For GeSn2Se6 (C2/m), the strain normal to the plane should come to 0.885 %, within 0.200 %. Calculations with PBE+D3(BJ) in VASP determine the biaxial strain in the (001) plane needed. Calculations are available only at the following settings: -2.4, -1.2, +1.2 and +2.4 %.

We start at -2.4 % and obtain 1.897 %.

The value so far is too high. Since a crystal that is stretched in a plane usually gets thinner across it, the next run moves to -1.2 %, which gives 0.933 %. The search is complete, since the result now meets the target of 0.885 % within the tolerance. It used two runs.